**Matching a required band gap among crystals of space group R3**

The task is to find, among 12 crystals of space group R3, one with a band gap of 0.68 eV within 0.10 eV. Candidates are calculated one by one with WC in GPAW. The geometries used here had been relaxed with PBE.

For each candidate, the mean atomic mass is already available:

| candidate | mean atomic mass (u) |
|---|---|
| Ag6BiSbSe6 | 104 |
| BaSrLaRuO6 | 56 |
| MgZnSiGeO6 | 29 |
| Cd2WGeO6 | 58 |
| Li2TaNbS6 | 48 |
| Cd2GeSnO6 | 51 |
| ScAlBi2O6 | 59 |
| MgZnGe2O6 | 33 |
| CsLiNb2O6 | 42 |
| ScAlIn2O6 | 40 |
| LuAl2GaO6 | 39 |
| Zr3Ge3N8 | 43 |

The search is guided by a trend seen in earlier results for crystals of space group R3: where the mean atomic mass is higher, the band gap is mostly smaller.

For the first candidate, MgZnGe2O6, the band gap comes out as 2.67 eV. Too high, so the search moves to a higher mean atomic mass. The choice is ScAlBi2O6, with 59 u, which gives 3.03 eV. The rule of thumb fails for ScAlBi2O6, whose result moved away from the target. The mean atomic mass does not settle the matter alone. Since the value lies above the target, Ag6BiSbSe6 is chosen next for its higher mean atomic mass of 104 u. It yields 0.62 eV. This is the crystal that was looked for, and the search stops here.